A series of PET-MAD-S 1.6 calculations with UPET was used to identify the strain along [001] under uniaxial stress at which the uniaxial stress of BaSrTi2O6 (Amm2) comes to 1.428 GPa, within 0.200 GPa. Calculations are available only at the following settings: -1.5, -0.75, +0.75 and +1.5 %.

The first setting, +0.75 %, gives a value of 0.843 GPa.
Because more stretching needs more tensile stress, a value that is too low indicates on which side the target lies. The next run was therefore made at +1.5 % and yielded 1.414 GPa.
The result is within the tolerance, so no further runs were required.